Which shear strain between [100] and [010] gives GaAlSb2 (Cm) a band gap of 0.48 eV? A deviation of up to 0.01 eV is accepted. The band gap is calculated with PBE in GPAW 26.7.0. The choice of setting is limited to 0, +2.25, +4.5 and +6.75 %.

A first calculation at +4.5 % gives 0.37 eV. The result lies below the target. Which way to move is not yet clear, so a second run follows at 0 %. It gives 0.50 eV. The results at 0 % and +4.5 % bracket the target. Next is +2.25 %, which lies between them. It gives 0.44 eV. The search ends without a match. The target, 0.48 eV, lies between the results for 0 % and +2.25 %, and both miss the tolerance. Closest: 0 %, giving 0.50 eV. Linear interpolation puts the target near +0.8 %.